At which shear strain between [100] and [010] does TiVSi2 (Pmmm) have a mean nearest-neighbour distance of 2.51 Å? A deviation of up to 0.01 Å is accepted. The search uses PBE calculations run in CP2K 2026.2. No runs can be made at settings other than 0, +1.2, +2.4 and +3.6 %.

At 0 %, the first run gives 2.56 Å. Run 1 used the outermost setting. The value was above the target. Settings past this end do not exist. The search therefore continues inward with +1.2 %. This run gives 2.54 Å. The result moved toward the target but did not reach it. So the search continues to +2.4 %. It gives 2.53 Å. The direction was right. The step was too short. A run at +3.6 % follows and gives 2.51 Å. The target of 2.51 Å is met within the tolerance. The search stops here.